## Films with (001) faces: looking for a suitable ionisation energy

To find a crystal with an ionisation energy of 5.36 eV (within 0.08 eV) among 10 films with (001) faces, I ran PBE calculations in GPAW, one candidate after another. The candidates' band gaps, from calculations done earlier, are set out in this table:

| candidate | crystal structure | film | band gap (eV) |
|---|---|---|---|
| MgSiO3(001) | – | 7 Å, O at the surface | 3.278 |
| ScAlO3(001) | C2/m | 6.4 Å | 3.919 |
| CaMg2ZnO4(001) | – | 9 Å, Ca at the surface | 1.231 |
| KSbSe2(001) | P2/c | 18.8 Å | 1.093 |
| PbCO3(001) | Pnma | 8.6 Å | 3.243 |
| LiCl(001) | rock salt | 7.7 Å | 5.748 |
| CaSnO3(001) | Pnma | 5.6 Å | 1.849 |
| CaSe(001) | rock salt | 14.9 Å | 2.212 |
| SrS(001) | – | 12 Å, Sr at the surface | 2.590 |
| Na3HF2(001) | C2/m | 6.3 Å | 4.033 |

Earlier results for films with (001) faces show that those with a larger band gap mostly have a higher ionisation energy, and I used that to guide the choice.

The search began with ScAlO3(001), giving 6.25 eV. That is too high, so the next candidate had a smaller band gap: PbCO3(001), at 3.243 eV. It gave 5.94 eV. A linear estimate from the last two points suggests a band gap of roughly 1.978 eV. The closest remaining candidate is CaSnO3(001) at 1.849 eV, which gave 5.32 eV. This crystal fits the target, so no further candidates needed checking.